## Matching a wanted formation energy across crystals that contain aluminium

Which of 13 crystals that contain aluminium has a formation energy of -0.63 eV/atom, within 0.10 eV/atom? We calculate the formation energy for one candidate at a time, with revTPSS in VASP.

The mean atomic mass of every candidate is already known. The table lists it.

| candidate | structure | mean atomic mass (u) |
|---|---|---|
| Al2In2SbAs2P | Pmm2 | 73.3 |
| Y2AlGa3N6 | Cm | 41.5 |
| AlGaIr2 | P4/mmm | 120.3 |
| Ca2NbAlO6 | Fm-3m | 29.6 |
| Y3AlInN5 | R3m | 47.9 |
| Al4CoNiRu2 | R-3m | 53.5 |
| AlBiO3 | R3m | 56.8 |
| Al3GaB2Sb6 | P31m | 75.2 |
| AlIn4Sb5 | I-4m2 | 109.5 |
| Sr2NbAlO6 | I4/m | 39.1 |
| Al4SbAsP2 | Pm | 45.8 |
| Al3Rh | Cu3Au type | 46.0 |
| AlGaInP3 | P3m1 | 50.7 |

For crystals that contain aluminium, earlier results link the two properties: when the mean atomic mass is higher, the formation energy is mostly higher. We choose candidates with this in mind.

The first candidate is Al3GaB2Sb6. Its formation energy comes out as 0.19 eV/atom. This is too high. So we pick a crystal with a lower mean atomic mass: Al4CoNiRu2, with 53.5 u. It gives -0.68 eV/atom. This crystal fits the target of -0.63 eV/atom. We end the search here.